**Searching crystals of space group P3m1 that contain sulfur for a target band gap**

This search goes through 14 crystals of space group P3m1 that contain sulfur until one reaches a band gap of 2.25 eV within 0.07 eV. Calculations use WC in Elk 10.4.9, one candidate at a time. All calculations start from structures relaxed with PBEsol.

The table below lists the known mean atomic mass for every candidate.

| candidate | mean atomic mass (u) |
|---|---|
| Pb3TeSeS | 143 |
| MgZnCdS3 | 50 |
| MgCdS2 | 50 |
| ZnHgSeS | 94 |
| MgZn2S3 | 42 |
| HgPbSeS | 130 |
| Zn2Pb2Te2SeS | 114 |
| Pb2SeS | 131 |
| Ge3TeSeS | 76 |
| CdHgS2 | 94 |
| ZnHgS2 | 83 |
| CdHgSeS | 106 |
| Zn2Hg2Te2SeS | 112 |
| Sn2SeS | 87 |

In earlier results for crystals of space group P3m1 that contain sulfur, the band gap is mostly smaller where the mean atomic mass is higher. The search relies on this within these crystals. Starting with CdHgSeS, we obtain a band gap of 0.00 eV. Below the target, so the search turns to a lower mean atomic mass. MgZnCdS3, at 50 u, yields 1.60 eV. The value falls short. MgZn2S3, with a lower mean atomic mass of 42 u, is tried next and gives 2.22 eV. With this result, the sought crystal is found and the search is complete.